## Biaxial strain in the (11-20) plane needed for the target minimum direct gap of ScGaO3 (P6_3/mmc)

Goal: the biaxial strain in the (11-20) plane at which the minimum direct gap of ScGaO3 (P6_3/mmc) reaches 3.07 eV, within 0.03 eV. Calculations with rev-vdW-DF2 in VASP answer this. All calculations use structures relaxed with r2SCAN. Calculations can be run at -2.4, -1.2, 0, +1.2 and +2.4 % and at no other settings.

Run 1 at +2.4 % gives 2.78 eV. Result of the first run: too low, at the end of the range of settings. The search therefore continues on the one remaining side, with +1.2 %, which gives 2.93 eV. A straight line through the last two runs reaches the target at about +0.1 %. The nearest available setting, 0 %, gives 3.06 eV. The target, 3.07 eV, is met within tolerance. Search complete.

All runs described above, in the order made:

```
strain (%),minimum direct gap (eV)
2.4,2.78
1.2,2.93
0,3.06
```